Finding the biaxial strain in the (010) plane that gives Co3PtSi4 (Amm2) a target density

The goal is the biaxial strain in the (010) plane that brings the density of Co3PtSi4 (Amm2) to 8.522 g/cm³, within 0.004 g/cm³. We calculate with PBEsol in VASP 6.6.1. Runs exist only at the following settings: 0, +0.5, +1 and +1.5 %.

Starting at +1.5 %, the calculation gives 8.461 g/cm³. The value so far is too low. Since stretching a crystal usually lowers its density, the search moves to +0.5 %, which gives 8.524 g/cm³. This lies within the tolerance, so the search stops. By interpolation, the value would be exactly 8.522 g/cm³ at about +0.532 %.